Our question is at what shear strain between [100] and [010] the band gap of Sc2InN3 (Immm) reaches 0.885 eV, allowing a tolerance of 0.010 eV. To answer it, we run calculations with PBEsol in FLEUR. Only 0, +2.25, +4.5 and +6.75 % are available as settings for the runs, and any answer must be chosen from among them.

We begin with a first run at 0 %, which gives 1.078 eV.

Since the first run sat at the edge of the available settings and its value was too high, all remaining candidates lie on one side. Of these, +2.25 % comes next, and it gives 1.059 eV.

The last step went in the right direction but not far enough, so we continue further to +4.5 %. This gives 0.976 eV.

A straight line through the last two runs reaches the target at about +7.0 %. The nearest setting available is +6.75 %, and it gives 0.886 eV.

The result lies within the tolerance, which means the search is finished. Reaching 0.885 eV took four runs.